I searched for the biaxial strain in the (0001) plane at which the mean nearest-neighbour distance of ZnCdSe2 (P3m1) comes to 2.486 Å, with a tolerance of 0.001 Å, running Stillinger-Weber in LAMMPS 22 Jul 2025. I can only run the calculations at -3.6, -2.4, -1.2 and 0 %, so the answer has to come from one of those settings.

At 0 % the first calculation gives 2.494 Å.

So far the value is too high. We know that stretching a crystal usually moves its atoms apart, so the next setting I tried was -1.2 %. It gave 2.486 Å.

Since this is within the tolerance, I ended the search here.